Which of 8 sheets that contain oxygen has an energy above the bulk of 0.41 J/m², within 0.02 J/m²? The energy above the bulk is calculated for one candidate at a time, with SevenNet-l3i5+D3(BJ) in SevenNet.

Earlier calculations give the mean nearest-neighbour distance for every candidate, as shown in the table.

| candidate | form | mean nearest-neighbour distance (Å) |
|---|---|---|
| LaIO | single layer | 2.750 |
| LuBiS2O | single layer | 2.444 |
| YIO | 3 layers | 2.620 |
| ScGaO3 | 4 layers | 1.916 |
| VOF | 2 layers | 2.007 |
| V2WMoO10 | single layer | 1.747 |
| Sb2Te2O | 2 layers | 2.518 |
| ZnI2O6 | 2 layers | 1.865 |

Earlier results for sheets that contain oxygen show that those with a larger mean nearest-neighbour distance mostly have a lower energy above the bulk. This guides the choice of candidates.

We start with YIO, which gives 0.29 J/m². Since the value is too low, we turn to LuBiS2O, with a smaller mean nearest-neighbour distance of 2.444 Å. The result is 0.73 J/m². Next comes Sb2Te2O, whose mean nearest-neighbour distance of 2.518 Å is closest to the linear estimate of 2.572 Å. Its result is 0.49 J/m². No match was found. The expected mean nearest-neighbour distance lies between 2.518 Å and 2.620 Å, based on the results collected and on the rule that steered the search. None of the candidates not yet tried falls inside this interval. The one that came closest was Sb2Te2O, with 0.49 J/m².